At which compressive stress along x does CrSe2 (Fm-3m) have a shortest interatomic distance of 2.638 Å, to within 0.001 Å? Calculations with PBEsol in the unnamed plane-wave code are used to answer this. The available settings are -3, -1, 0, 3 and 5 GPa, and runs at settings in between are not possible.

The search begins at 0 GPa, which gives 2.634 Å. As the value is below the target and the direction is not yet known, a run at -1 GPa follows. The result is 2.637 Å. The target is reached at -1 GPa, with 2.637 Å. In total, two runs were needed.